Among 14 crystals that contain antimony, we looked for a crystal whose elastic constant C33 came to 85.0 GPa, to within 2.0 GPa, running PBEsol in VASP for one candidate at a time.

From earlier calculations we already had the mean nearest-neighbour distance of each candidate, listed below.

| candidate | mean nearest-neighbour distance (Å) |
|---|---|
| CaHg2Sb2 (P-3m1) | 2.9241 |
| In4SbAs2P (P-42m) | 2.6247 |
| GaIn2Sb2As (P3m1) | 2.6512 |
| NiSb (NiAs type) | 2.5651 |
| ScGaSb2 (P3m1) | 2.7012 |
| Ga4SbAsP2 (P-42m) | 2.4247 |
| Li3Sb (P6_3/mmc) | 2.6808 |
| Al2SbP (R-3m) | 2.6126 |
| Ga5Sb2As2P (R3m) | 2.4641 |
| Al3InSb4 (P-4m2) | 2.6923 |
| InAuSb2 (P3m1) | 2.6936 |
| Al4Sb3As (R3m) | 2.5893 |
| AlGa2Sb3 (I-4m2) | 2.6534 |
| In4SbAsP2 (P-42m) | 2.6115 |

Earlier work on crystals that contain antimony had shown that a larger mean nearest-neighbour distance mostly meant a lower elastic constant C33, so we chose accordingly.

The search began with CaHg2Sb2, at 59.9 GPa. To bring the value up, the next pick had a smaller mean nearest-neighbour distance. It was ScGaSb2, whose mean nearest-neighbour distance was 2.7012 Å, and the result was 85.2 GPa. So this crystal was the one, and the search ended.